# Selecting one of the crystals of space group P4mm that contain oxygen by its refractive index

Among 11 crystals of space group P4mm that contain oxygen, one is sought whose refractive index lies within 0.02 of 2.24. Each candidate is calculated in turn with LDA in VASP.

The table below lists the band gap of each candidate, taken from earlier calculations.

| candidate | band gap (eV) |
|---|---|
| ZrTiGe2O6 | 1.4 |
| SrTiO3 | 1.8 |
| SnPbO3 | 1.4 |
| MgSnO3 | 1.4 |
| ZrTiSn2O6 | 0.8 |
| CaTiO3 | 2.1 |
| Ba2ZrTiO6 | 1.8 |
| MgTiO3 | 2.8 |
| NaTi2BiO6 | 2.3 |
| Ba2HfTiO6 | 2.5 |
| MgHfO3 | 2.0 |

The choice is guided by earlier results for crystals of space group P4mm that contain oxygen: in most of them, a larger band gap is accompanied by a lower refractive index.

NaTi2BiO6 is calculated first, giving a refractive index of 2.48.

Above target. Next: MgTiO3, larger band gap (2.8 eV). Result: 2.09.

The last two results, taken on a straight line, point to a band gap of about 2.6 eV. The next candidate is therefore Ba2HfTiO6 (2.5 eV), giving 2.31.

No crystal was found to meet the target of 2.24. According to the rule governing the search and the values obtained so far, the required band gap lies between 2.5 eV and 2.8 eV, and none of the untried candidates lies within that span. Closest recorded value: 2.31, for Ba2HfTiO6.